Among 11 crystals of space group C2/m that contain boron, the crystal with a density of 14.04 g/cm³, within 0.40 g/cm³, was searched for by calculating candidates individually with PBE in VASP 6.6.1.

For each candidate the mean atomic mass is already available, and the values are listed below.

```
candidate,mean atomic mass (u)
Mg2FeB6,18.81
Mg2MnB6,18.71
FeReB8,32.85
Sc4BN5,26.07
FeWB8,32.62
Ir2B3,83.37
Mg2TiB6,17.93
FeCoW4B4,89.34
ScBN2,20.95
YScBN3,31.12
Mn4AlGaB4,35.97
```

Earlier data for crystals of space group C2/m that contain boron suggest that the mean atomic mass and the density vary together: where the mean atomic mass is higher, the density is mostly higher as well. The choice of candidates followed this pattern.

The search started with FeWB8, yielding 6.76 g/cm³.

Since the value was too low, Ir2B3 was calculated next, its mean atomic mass of 83.37 u being higher. The result was 13.56 g/cm³.

A linear estimate based on the two latest results puts the target near a mean atomic mass of 86.95 u. The nearest remaining candidate is FeCoW4B4, with 89.34 u, which yielded 14.31 g/cm³.

As the value lies within the tolerance, this is the crystal sought, found after three runs.